To identify a crystal with an effective electron mass of 0.235 mₑ (tolerance 0.010 mₑ) among 8 crystals of space group P4/nmm, rev-vdW-DF2 calculations were run in CP2K for one candidate at a time. The table below gives the band gap for each candidate, as obtained in previous calculations.

```
candidate  band gap (eV)
SrIF                4.24
SrO                 3.02
SrClF               5.92
BaGeCl4             2.96
BaCdAsF             1.02
BaGeBr4             2.29
KLiTe               2.24
SrBrF               5.00
```

The choice was guided by earlier results for crystals of space group P4/nmm, in which a larger band gap mostly went with a larger effective electron mass.

The first candidate was BaGeCl4, for which the effective electron mass came out as 0.519 mₑ. The next candidate, BaCdAsF, was chosen for its smaller band gap of 1.02 eV, because the previous value was too high. It gave 0.231 mₑ. This crystal met the requirement, and the search ended after two runs.